Which of 9 films with (110) faces that contain antimony has a net spin moment per atom of 1.10 μB, within 0.06 μB? We calculate the net spin moment per atom one candidate at a time with PBEsol in VASP.

The candidates and their mean nearest-neighbour distances, known from earlier calculations, appear in the table.

\begin{tabular}{lrrr}
\hline
candidate & crystal structure & film & mean nearest-neighbour distance (Å) \\
\hline
TiZnFe2Sb2(110) & – & 8 Å, Zn at the surface & 2.398 \\
ScTiFe2Sb2(110) & – & 8 Å, Sc at the surface & 2.476 \\
MnNiSb(110) & half-Heusler & 6.2 Å & 2.471 \\
TiFeSb(110) & – & 8 Å, Ti at the surface & 2.406 \\
MnCo2Sb(110) & Heusler & 4.2 Å & 2.432 \\
MnPtSb(110) & half-Heusler & 8.7 Å & 2.591 \\
DyNiSb(110) & half-Heusler & 4.4 Å & 2.531 \\
HoSb(110) & rock salt & 4.3 Å & 3.017 \\
MnNi2Sb(110) & Heusler & 6.3 Å & 2.520 \\
\hline
\end{tabular}

Among films with (110) faces that contain antimony, a larger mean nearest-neighbour distance mostly goes with a larger net spin moment per atom, according to earlier results. The search uses this to pick candidates.

The first candidate is ScTiFe2Sb2(110), and its net spin moment per atom comes out at 0.11 μB. The result is too low, so we move to a crystal with a larger mean nearest-neighbour distance: DyNiSb(110), with 2.531 Å. It gives 1.60 μB. The linear estimate through the last two points is a mean nearest-neighbour distance of 2.513 Å. The nearest candidate still open is MnNi2Sb(110), with 2.520 Å. The result is 1.06 μB. With this result the crystal matches 1.10 μB, and the search stops after three runs.